The question here is at which biaxial strain in the (11-20) plane the minimum direct gap of CaMg2BiP (P3m1) reaches 0.89 eV, within 0.03 eV. I answer it with calculations using G0W0@LDA in ABINIT 10.8.3. The structures used here come from earlier relaxations with PBEsol. Runs are possible only at the following settings: 0, +1.2, +2.4 and +3.6 %.

I start at 0 %, which gives 1.05 eV.
The value from the first run, taken at an end of the range, was too high. The settings left to try all lie on the same side of it. Of these, +1.2 % is next, with a result of 0.89 eV.
With 0.89 eV at +1.2 %, the target of 0.89 eV is met. The search used two runs.